Biaxial strain in the (10-10) plane required for a target volume per atom in ZrHf7N8 (P-6m2)

Calculations with PBEsol in VASP 6.6.1 are used to find the biaxial strain in the (10-10) plane at which ZrHf7N8 (P-6m2) has a volume per atom of 11.570 Å³, within 0.030 Å³. No settings other than -2, -1, 0, +1 and +2 % can be used for runs.

The first run, at 0 %, gives 11.393 Å³. Because stretching a crystal usually gives it more volume, and the value so far is too low, the search was moved to +2 %. A value of 11.729 Å³ was found. By linear estimate, the target should be reached at about +1.1 %. The next run is therefore made at +1 %, which gives 11.560 Å³. This lies within the tolerance of the target, and the search is stopped here.